### Screening crystals of four elements by effective electron mass

The question is which of 16 crystals of four elements has an effective electron mass of 0.40 mₑ, within 0.02 mₑ. We calculate the effective electron mass one candidate at a time with PBEsol in the unnamed code.

We already have the minimum direct gap of every candidate from earlier calculations. The table sums it up.

```
candidate           minimum direct gap (eV)
Y2ScAlO6 (C2/m)                        4.25
Ca2Ti2S3O3 (Fmm2)                      0.45
Ag2BiSbO4 (C2)                         0.82
Sc2ZrPbO6 (R32)                        2.36
La2ScInO6 (P2_1/c)                     3.69
K2TaNbO6 (Cm)                          2.29
LiYRhSb (F-43m)                        1.17
CaCdC2O6 (R-3)                         4.39
La2ScAlO6 (C2/m)                       4.06
KInP2S7 (C2)                           2.06
Cs2BiSbO4 (C2)                         2.27
Mg2ZnCdO4 (P3m1)                       0.78
K2TaNbO6 (R3m)                         2.06
Ca2Hf2S3O3 (Fmm2)                      1.57
Lu2ScAlO6 (C2/m)                       3.85
BaTi2PbO6 (Pmm2)                       1.93
```

Within crystals of four elements, the effective electron mass is mostly larger when the minimum direct gap is larger, based on earlier results. We lean on that here.

For the first candidate, CaCdC2O6, the effective electron mass is 0.85 mₑ. The result is above target, so a smaller minimum direct gap is called for. Cs2BiSbO4 has 2.27 eV and comes out at 0.88 mₑ. Cs2BiSbO4 moved us further from the target, contrary to the rule of thumb. So minimum direct gap alone does not decide it, and we continue. Since the value is too high, we try Ca2Ti2S3O3, which has a smaller minimum direct gap of 0.45 eV. Result: 0.39 mₑ. So this is the one, and the search ends here.